We want the biaxial strain in the (0001) plane at which Y3AlCdS7 (P6_3) has a minimum direct gap of 2.217 eV, with a tolerance of 0.006 eV. Each run is a PBE calculation in CP2K. All structures had first been relaxed with PBEsol. The properties were then calculated with another method. Runs can be done at -0.75, 0, +0.75 and +1.5 %, and at no other setting.

The first setting tried is +0.75 %, which gives 2.301 eV.

The result is too high, and one point does not give a direction. A second run at -0.75 % gives 2.218 eV.

No further runs are needed, because this value is within the tolerance. In total, the search took two runs.